**Finding the biaxial strain in the (0001) plane that gives NbWSeS3 (P3m1) the wanted in-plane stress**

The aim here is to find the biaxial strain in the (0001) plane at which the in-plane stress of NbWSeS3 (P3m1) reaches 5.3 GPa, within 0.6 GPa. The calculations use PBE+D3(BJ) in GPAW 26.7.0. The settings available for the runs were -2.4, -1.2, +1.2 and +2.4 %, and no others.

Starting with +1.2 %, we get 2.9 GPa. The value so far is too low. Since more stretching needs more tensile stress, the next setting should lie on the side that corrects this, so we try +2.4 %, which gives 5.5 GPa. Since the result now agrees with the target within the tolerance, no further runs are needed. To hit 5.3 GPa exactly, interpolation between the runs suggests about +2.31 %.